For YScSi2O7 (C2), the biaxial strain in the (100) plane is sought that gives a density of 3.79 g/cm³, with a tolerance of 0.01 g/cm³. All runs use PBEsol in GPAW. Calculations can be carried out at the following settings only: -0.8, 0, +0.8 and +1.6 %.

At +0.8 % the first result is 3.72 g/cm³. The current result is too low. It is known that stretching a crystal usually lowers its density, so the search moves to 0 %, where the value is 3.75 g/cm³. Drawing a straight line through the two latest results puts the target near -1.07 %, so the next run is at -0.8 %. It gives 3.79 g/cm³. That lies within the tolerance, and no further runs are needed.